**Search among crystals that contain mercury for a crystal with a specified Young's modulus**

To identify a crystal with a Young's modulus of 74 GPa (tolerance 1 GPa) among 9 crystals that contain mercury, Stillinger-Weber calculations were run in LAMMPS for one candidate at a time.

Values of the mean nearest-neighbour distance from earlier calculations are given for all candidates in the table that follows.

<table>
<tr><th>candidate</th><th>structure</th><th>mean nearest-neighbour distance (Å)</th></tr>
<tr><td>Hg4TeSe3</td><td>Pmm2</td><td>2.6554</td></tr>
<tr><td>Hg4TeSe2S</td><td>Pm</td><td>2.6041</td></tr>
<tr><td>Zn2HgTe3</td><td>I-4m2</td><td>2.6731</td></tr>
<tr><td>Zn2CdHgSe3S</td><td>Pm</td><td>2.4709</td></tr>
<tr><td>Zn3CdHg2Se3S3</td><td>Cm</td><td>2.4646</td></tr>
<tr><td>Zn2Hg2Te3S</td><td>Pm</td><td>2.5696</td></tr>
<tr><td>Cd4Hg4Te7Se</td><td>P3m1</td><td>2.7459</td></tr>
<tr><td>ZnHg3Te2Se2</td><td>Pm</td><td>2.6168</td></tr>
<tr><td>ZnHg4Te4Se</td><td>R3m</td><td>2.6985</td></tr>
</table>

For crystals that contain mercury, previous results indicated that a larger mean nearest-neighbour distance was mostly accompanied by a lower Young's modulus. This trend was used to choose the next candidate.

Starting with Cd4Hg4Te7Se, we obtained 47 GPa.

As the last result was too low, the search moved to a smaller mean nearest-neighbour distance and took Zn2Hg2Te3S (2.5696 Å), giving 47 GPa.

The value was below the target. A crystal with a smaller mean nearest-neighbour distance, Zn3CdHg2Se3S3 at 2.4646 Å, was calculated next and yielded 75 GPa.

This crystal met the requirement, and the search ended after three runs.